The aim is to find, among 8 sheets that contain zirconium, one with an interlayer binding energy of 0.3885 J/m² to within 0.0050 J/m². Each candidate was calculated in turn with PBE+D3(BJ) in GPAW. For each candidate, the layer spacing from earlier calculations is as follows:

| candidate | form | layer spacing (Å) |
|---|---|---|
| ZrTeSe | parallel, Te over Se | 7.1957 |
| ZrS2 | parallel, S over a deeper S | 5.7399 |
| ZrTiBr2 | turned 180°, Br over Ti | 9.3245 |
| ZrTe2 | parallel, Te over Te | 7.3668 |
| ZrSeS | turned 180°, S over Zr | 5.9936 |
| ZrBrN | turned 180°, Br over Br | 10.2096 |
| ZrCl | parallel, Cl over Zr | 8.8686 |
| ZrAsBr | parallel, As over Br | 6.7471 |

Earlier results for sheets that contain zirconium suggest that the interlayer binding energy is mostly lower where the layer spacing is larger, and the search uses this as a guide. We began with ZrCl, which gives 0.3230 J/m². The value is too low, so the next candidate, ZrTeSe, has a smaller layer spacing (7.1957 Å). It yields 0.2970 J/m². With ZrTeSe the result drifted away from the target, against expectation from the layer spacing. So the layer spacing is not all that counts, and we went on. Since the value falls short, we chose ZrS2, with a smaller layer spacing of 5.7399 Å, and obtained 0.3882 J/m². This meets the target of 0.3885 J/m², so it is the crystal in question.